Among 13 films with (11-20) faces, we look for one with an ionisation energy of 5.3 eV, to within 0.1 eV. Candidates are calculated one after another with HSE06@PBE in GPAW 26.7.0. All calculations start from structures that had been relaxed with PBE.

Earlier calculations give the band gap of each candidate:

| candidate | crystal structure | film | band gap (eV) |
|---|---|---|---|
| Ca3Se2S(11-20) | P-6m2 | 6.1 Å | 2.83 |
| Cd3Hg3Te2Se4(11-20) | – | 7 Å, Se at the surface | 1.32 |
| GaAlP2(11-20) | P3m1 | 3.9 Å | 2.89 |
| Li3As(11-20) | P6/mmm | 4.5 Å | 1.69 |
| CaHfO2F2(11-20) | R3m | 3.7 Å | 5.72 |
| RbLuSe2(11-20) | R-3m | 6.2 Å | 2.45 |
| LiGaAsI(11-20) | R3m | 12.4 Å | 1.73 |
| Al2SbAs(11-20) | R3m | 10.6 Å | 1.11 |
| MgCdTe2(11-20) | P3m1 | 9.3 Å | 2.67 |
| Ga3InP4(11-20) | P3m1 | 9.9 Å | 2.14 |
| Ge2SnTeSe2(11-20) | P3m1 | 8.3 Å | 1.17 |
| AlGaSbP(11-20) | R3m | 8.3 Å | 1.50 |
| K3BrCl2(11-20) | P-6m2 | 8.9 Å | 5.30 |

For films with (11-20) faces, earlier results link band gap and ionisation energy: where the band gap is larger, the ionisation energy is mostly higher. This trend guides the choice.

Starting with Ge2SnTeSe2(11-20), the ionisation energy comes out as 5.1 eV.

The result is too low. With a larger band gap of 1.50 eV, AlGaSbP(11-20) is next and gives 5.3 eV.

That meets the tolerance. The search ends here after two runs.